**Finding the right biaxial strain in the (001) plane for a chosen minimum optical phonon frequency in Cu2GePbS4 (I-4)**

At which biaxial strain in the (001) plane does the minimum optical phonon frequency of Cu2GePbS4 (I-4) reach 36.8 cm⁻¹, to within 0.5 cm⁻¹? Calculations with PBEsol in the unnamed plane-wave code can answer that. Runs are possible at -2.4, -1.2, 0, +1.2 and +2.4 %, and at no other settings.

The search opens at 0 %, with a result of 33.0 cm⁻¹.

Too low, then. To learn which way the value moves, a second calculation at +1.2 % follows, and it yields 35.2 cm⁻¹.

The last two points, joined by a straight line, suggest about +2.1 %. Taking the nearest setting, +2.4 %, the result is 36.9 cm⁻¹.

This lands close enough to the target of 36.8 cm⁻¹, and the search stops there.